## Ge (diamond): share of Ge replaced by C required for a given volume per atom

For Ge (diamond), the share of Ge replaced by C giving a volume per atom of 14.154 Å³, to within 0.900 Å³, was sought through a series of calculations with r2SCAN in VASP. The runs were restricted to the following settings: 0, 37.5, 50, 87.5 and 100 %.

The run at 50 % came first and gave 12.075 Å³. The result fell short of the target, but one run alone did not indicate the direction. A second run at 100 % gave 5.651 Å³. A straight line through the last two runs reached the target at about 34 %. The nearest available setting, 37.5 %, gave 14.512 Å³. This met the tolerance, and the search stopped after three runs.